**Selecting from crystals of space group P4mm by maximum zone-centre phonon frequency without LO shift**

The question is which of 9 crystals of space group P4mm reaches a maximum zone-centre phonon frequency without LO shift of 231.1 cm⁻¹, with a tolerance of 20.0 cm⁻¹. Candidates are calculated individually with r2SCAN in the unnamed plane-wave code. For each candidate, the mean nearest-neighbour distance from earlier calculations is given below.

| candidate | mean nearest-neighbour distance (Å) |
|---|---|
| LiNbO3 | 1.9216 |
| CsNbO3 | 2.1129 |
| AlCuIrRu | 2.5285 |
| NaNbO3 | 2.0281 |
| RbNbO3 | 2.0832 |
| Cu2PtRh | 2.5561 |
| SrHf2PbO6 | 2.1611 |
| ZrTi2NbN4 | 2.1146 |
| KNbO3 | 2.0926 |

The candidates are crystals of space group P4mm. For such crystals of space group P4mm, earlier results link a larger mean nearest-neighbour distance with a lower maximum zone-centre phonon frequency without LO shift in most cases. The choice relies on this link. For the first candidate, CsNbO3, the maximum zone-centre phonon frequency without LO shift comes out as 863.4 cm⁻¹. The result is too high, so the next candidate has a larger mean nearest-neighbour distance: Cu2PtRh, at 2.5561 Å. It gives 244.4 cm⁻¹. This crystal is the one that was looked for, and the search ends here.